Finding the biaxial strain in the (100) plane that gives Ba2ZrTiO6 (P4/mmm) the wanted minimum direct gap

The task is to find out at which biaxial strain in the (100) plane the minimum direct gap of Ba2ZrTiO6 (P4/mmm) equals 2.19 eV, within 0.01 eV, using calculations with PBE in VASP 6.6.1. We can only run the calculations at the following settings: 0, +1, +2 and +3 %. Values in between are not available.

Our first run is at 0 %. It gives 2.28 eV. Here is what we know so far: the first run used the end of the range, and its value is too high. The remaining settings all lie on one side of it. Trying +1 % next, we get 2.20 eV. Good, that lies within the tolerance of the target value. The search ends here.